### Finding the strain along [1-100] under uniaxial stress that gives Ba3NaBiO6 (R-3c) a chosen density

For Ba3NaBiO6 (R-3c) I look for the strain along [1-100] under uniaxial stress at which the density comes to 6.741 g/cm³, within 0.005 g/cm³, using LDA calculations in VASP 6.6.1. I can only run the calculation at -2, -1, 0, +1 and +2 %, so I will restrict the search to these settings.

My first calculation is at 0 %. It gives 6.690 g/cm³.

Since the value is too low and stretching a crystal usually lowers its density, I shift to -2 %. The result there is 6.741 g/cm³. That is within the tolerance, so I stop here.